This part of the work searches over biaxial strain in the (110) plane for CdS (zinc blende) until its density matches 4.73 g/cm³ to within 0.01 g/cm³, using Stillinger-Weber calculations in LAMMPS. For now, the set of settings we can run is limited to -0.75, 0, +0.75 and +1.5 %.

The first run, at -0.75 %, gives 4.88 g/cm³. Our current value is too high, and stretching a crystal usually lowers its density. That tells us which side to search, so the next setting was +0.75 %, giving 4.78 g/cm³. A linear estimate from the last two runs points to about +1.50 %. The nearest available setting is +1.5 %, and it gives 4.73 g/cm³. We are now within the tolerance of the target, so no further runs are needed. In total the search took three runs.

For reference, the full set of runs follows in the order they were carried out.

```
strain (%)  density (g/cm³)
-0.75                  4.88
0.75                   4.78
1.5                    4.73
```